Among 11 crystals with the rock-salt structure, the aim was to find one with a maximum zone-centre phonon frequency without LO shift of 244 cm⁻¹, within 20 cm⁻¹. Each candidate was calculated separately with optB88-vdW in CP2K 2026.2. From earlier calculations, the volume per atom of every candidate was already known. These values are listed below.

| candidate | volume per atom (Å³) |
|---|---|
| TiN | 9.601 |
| NbC | 11.449 |
| TaC | 11.149 |
| YBi | 31.862 |
| TiAs | 17.689 |
| PdTe | 22.771 |
| NbN | 10.972 |
| KH | 22.069 |
| VC | 9.052 |
| TaSi | 17.173 |
| AlSb | 24.790 |

The choice was guided by earlier results for crystals with the rock-salt structure, in which a larger volume per atom was mostly found together with a lower maximum zone-centre phonon frequency without LO shift. For the first candidate, YBi, the maximum zone-centre phonon frequency without LO shift was 135 cm⁻¹. Because the result was too low, the search turned to a smaller volume per atom. AlSb, with a volume per atom of 24.790 Å³, gave 125 cm⁻¹. Against the rule of thumb, AlSb took the result further from the target. The volume per atom was clearly not the only thing that counted, and the search went on. Since the result was below the target, I moved to a smaller volume per atom and took TiAs (17.689 Å³). This gave 254 cm⁻¹. This matched the target of 244 cm⁻¹, and the search was stopped.